Search over 12 crystals of three elements. Target electronic permittivity: 3.8 within 0.1. Each candidate is a separate PBE calculation in Quantum ESPRESSO 7.5. The input structures had been relaxed with LDA first.

Table of minimum direct gaps, one per candidate, from earlier calculations:

| candidate | structure | minimum direct gap (eV) |
|---|---|---|
| ScInN2 | P3m1 | 1.6 |
| KNbO3 | P4mm | 2.5 |
| ScAlN2 | P-6m2 | 2.0 |
| BaTiO3 | P4mm | 2.1 |
| SrTiO3 | P4mm | 2.3 |
| PbTiO3 | P4mm | 1.9 |
| Al3InN4 | Pm-3m | 3.5 |
| CaTiO3 | P4mm | 2.9 |
| Zr2SN2 | P6_3/mmc | 1.6 |
| Na3ClO | Pm-3m | 2.3 |
| CaZnO2 | P3m1 | 1.8 |
| HfSiO4 | I-4m2 | 4.2 |

Guide for this search: among crystals of three elements, those with a larger minimum direct gap mostly have a lower electronic permittivity. This comes from earlier results.

1. First: CaZnO2. Result: 4.1.
2. The result is above the target. PbTiO3 has a larger minimum direct gap (1.9 eV) and is tried next. It gives 7.4.
3. PbTiO3 went the wrong way. So the minimum direct gap alone does not decide the result. The search continues. To bring the value down, a larger minimum direct gap was needed. Al3InN4, at 3.5 eV, was calculated and returned 5.9.
4. That is too high. Next comes a crystal with a larger minimum direct gap: HfSiO4, at 4.2 eV. It gives 3.8.

This is the crystal the search was for. The search ends.